### LaMg (CsCl type): volume per atom as a function of strain along [001] under uniaxial stress

Calculations with LDA, performed in VASP 6.6.1, were used to establish at which strain along [001] under uniaxial stress the volume per atom of LaMg (CsCl type) came to 28.663 Å³ within a tolerance of 0.010 Å³. Only the settings -2, -1, 0, +1 and +2 % were accessible to the calculations.

The initial setting was 0 %, for which 28.774 Å³ was obtained. The current value was too high, and because stretching a crystal usually gives it more volume, the search turned to the side this implied. At -2 % the result was 28.658 Å³. This met the target of 28.663 Å³ within the tolerance, and no further runs were made. Exactly 28.663 Å³ would be reached, by interpolation between the runs, at about -1.91 %.